At which strain along [111] under uniaxial stress does the mean nearest-neighbour distance of BaSrTi2O6 (Fm-3m) come to 2.144 Å? The tolerance is 0.001 Å. To answer this, I ran CHGNet 0.3.0 calculations in the chgnet package. Runs are possible only at the following settings: -3, -1.5, 0, +1.5 and +3 %.

At 0 %, the first run gives 2.160 Å.

So far the result is too high. Since stretching a crystal usually moves its atoms apart, the next setting should be -1.5 %. The run with -1.5 % gives 2.152 Å.

Following a straight line through the last two points, the target lies near -3.0 %. The next run is therefore at -3 %. It gives 2.144 Å.

This is within the tolerance. The search is complete.